Minimum direct gap across crystals of space group Cm that contain sulfur and choice of a crystal with the wanted value

The aim is to identify, among 12 crystals of space group Cm that contain sulfur, one with a minimum direct gap of 2.731 eV (within 0.060 eV), calculating candidates one after another with PBEsol in Quantum ESPRESSO. Each candidate's formation energy has been obtained in earlier calculations. The values are summarised in the following table.

```
candidate    formation energy (eV/atom)
Zn3HgSe2S2                       -0.575
ZnBeTeS                          -0.596
Bi4Te3S3                         -0.271
ScAl2InS6                        -1.135
Mg3ZnS4                          -1.265
ZnCd3Se2S2                       -0.615
Cd5PbSe4S2                       -0.512
Mg4TeSe2S                        -1.149
Zn2Cd3Se2S3                      -0.649
Mg2Sn2SeS3                       -0.881
Zn4TeS3                          -0.656
Pb4TeS3                          -0.365
```

Since, for crystals of space group Cm that contain sulfur, a higher formation energy has mostly been found together with a smaller minimum direct gap, this trend served as a guide for the choice.

For ScAl2InS6, the first candidate, the result is 1.577 eV.

Since the value is below the target, the next choice is Mg3ZnS4, whose formation energy is lower at -1.265 eV/atom. The result is 2.772 eV.

Hence this crystal is the one being looked for, and no further candidates need to be examined.